We want to find the share of Cu replaced by Ru at which Cu (fcc) has a volume per atom of 11.965 Å³, within 0.100 Å³. The runs are done with PBEsol in the unnamed plane-wave code. Keep in mind that calculations are available only at 0, 25, 50, 75 and 100 %, so the answer has to be one of these settings.

A first run at 75 % gives 13.027 Å³. This is too high, and one run does not tell us which way to go. A second run at 25 % gives 11.989 Å³. The result lies within the tolerance, and we are done.